Search over biaxial strain in the (0001) plane for the volume per atom of Zr3SeS5 (R3)

Goal: find the biaxial strain in the (0001) plane at which the volume per atom of Zr3SeS5 (R3) reaches 23.071 Å³, within 0.040 Å³. Calculated with r2SCAN+D3(BJ) in the unnamed plane-wave code. We can compute at -1, -0.5, 0, +0.5 and +1 % and at no other settings.

First run at +0.5 %: 23.445 Å³. -0.5 % is next, because stretching a crystal usually gives it more volume and the value so far is too high. It gives 23.084 Å³. The result is within the tolerance. The search is finished after two runs.